# A target effective hole mass among crystals that contain selenium

This section seeks, among 14 crystals that contain selenium, one whose effective hole mass is 0.31 mₑ within 0.01 mₑ. Each candidate is calculated in turn with TASK in GPAW 26.7.0. All calculations start from structures relaxed earlier with PBEsol.

From earlier calculations, the band gap is available for every candidate. These values appear in the table that follows.

| candidate | structure | band gap (eV) |
|---|---|---|
| Cd2Hg2SeS3 | P3m1 | 0.9 |
| Zn4TeSe3 | P-43m | 2.5 |
| Zn2Cd2TeSe3 | P3m1 | 1.9 |
| MgCd2SeS2 | Imm2 | 3.2 |
| Mg2HgTe2Se | I-4m2 | 2.0 |
| Cd2HgSeS2 | Imm2 | 1.5 |
| NaInSe2 | R-3m | 2.3 |
| BeCd2SeS2 | Imm2 | 3.1 |
| Cd4TeSe2S | P3m1 | 1.4 |
| MgCdSeS | P3m1 | 3.3 |
| Mg5Cd2Hg3TeSeS8 | Pm | 1.5 |
| Zn2HgTe2Se | I-4m2 | 1.3 |
| CaSe | rock salt | 3.3 |
| Cd6SeS5 | P3m1 | 2.2 |

For crystals that contain selenium, earlier results indicate that a larger band gap usually comes with a larger effective hole mass. The search uses this as a guide.

With MgCd2SeS2 as the first candidate, the result is 0.54 mₑ. Too high a result points to a smaller band gap, and Zn2Cd2TeSe3, at 1.9 eV, is calculated next, yielding 0.35 mₑ. Next comes Mg5Cd2Hg3TeSeS8, chosen for its smaller band gap of 1.5 eV because the last result was too high, and it yields 0.48 mₑ. The result for Mg5Cd2Hg3TeSeS8 moved away from the target, against the rule of thumb, so band gap is not all that counts. The search continues. Since the value is too high, a crystal with a smaller band gap is chosen next. This is Cd2Hg2SeS3, with 0.9 eV, and it gives 0.30 mₑ. This crystal is therefore the one that was sought.